### A target minimum direct gap among crystals that contain lead

Which of 10 crystals that contain lead has a minimum direct gap of 2.1 eV, within 0.1 eV? The minimum direct gap is calculated with PW91 in ABINIT, one candidate at a time. Relaxation of the structures was done earlier, using PBEsol. The candidates and their known mean atomic masses are as follows.

| candidate | mean atomic mass (u) |
|---|---|
| Ca2HfPbO6 (P4/mmm) | 56.2 |
| MgPb2SeS2 (P3m1) | 97.0 |
| SnPbO3 (P4mm) | 74.8 |
| Cd2PbTe3 (Imm2) | 135.8 |
| TiSnPb2O6 (Pmm2) | 67.7 |
| Rb2CdPbCl6 (P4/mmm) | 70.3 |
| Li8PbO6 (R-3) | 23.9 |
| Ca2TiPbO6 (P4/mmm) | 43.1 |
| PbTiO3 (P4mm) | 60.6 |
| HgPb3S4 (R-3m) | 118.8 |

In crystals that contain lead, as earlier results show, the minimum direct gap mostly falls as the mean atomic mass rises: a higher mean atomic mass goes with a smaller minimum direct gap. This guides the search.

1. The first candidate is Rb2CdPbCl6. Its minimum direct gap comes out as 2.4 eV.
2. The value lies above the target, so the next candidate needs a higher mean atomic mass. SnPbO3, with 74.8 u, gives 2.1 eV.

This crystal meets the target, which ends the search after two runs.